Which of the crystals of three elements has the effective hole mass we want

We're looking through 11 crystals of three elements for an effective hole mass of 1.274 mₑ, with a tolerance of 0.080 mₑ. The effective hole mass of each candidate is calculated with PBE in SIESTA as we go. From earlier calculations we already know the band gap of each candidate:

| candidate | structure | band gap (eV) |
|---|---|---|
| YInN2 | P4/nmm | 0.7 |
| Li2PdH4 | I4/mmm | 1.3 |
| CsAlH4 | Cmc2_1 | 2.9 |
| Rb2MoO4 | C2/m | 4.3 |
| Al3InSb4 | P-43m | 0.8 |
| SnSiO4 | P-3m1 | 1.4 |
| MgCd2Se3 | P3m1 | 1.1 |
| AlCuSe2 | I-42d | 1.1 |
| Ba4Se3S | Pm-3m | 2.4 |
| Cd4HgTe5 | Imm2 | 0.3 |
| Cd4TeS3 | Amm2 | 0.3 |

So for crystals of three elements, earlier results say the band gap and the effective hole mass mostly rise together. A larger band gap tends to mean a larger effective hole mass, and we pick on that basis.

The search opens with YInN2, with an effective hole mass of 0.726 mₑ. This undershoots. The search turns to Li2PdH4, whose band gap is larger at 1.3 eV. The result is 1.230 mₑ. So this is the crystal we were looking for.